# Search over share of O replaced by S for a target volume per atom in MgZn4O5 (Imm2)

This search looks for the share of O replaced by S that brings the volume per atom of MgZn4O5 (Imm2) to 18.2 Å³ within 0.4 Å³. All runs use r2SCAN in the unnamed plane-wave code. The available settings were limited to 0, 40, 60, 80 and 100 %.

At 0 %, the first run yields 11.8 Å³. A value below the target came from the very first run, which used an extreme setting. Only the settings on the opposite side are left, and 60 % is tried next, giving 16.3 Å³. A straight line through the last two runs reaches the target at about 85 %. The nearest available setting is 80 %, which gives 18.0 Å³. With this value inside the tolerance, the search stops after three runs.

All runs described above are listed below in the order in which they were made.

| share replaced (%) | volume per atom (Å³) |
|---|---|
| 0 | 11.8 |
| 60 | 16.3 |
| 80 | 18.0 |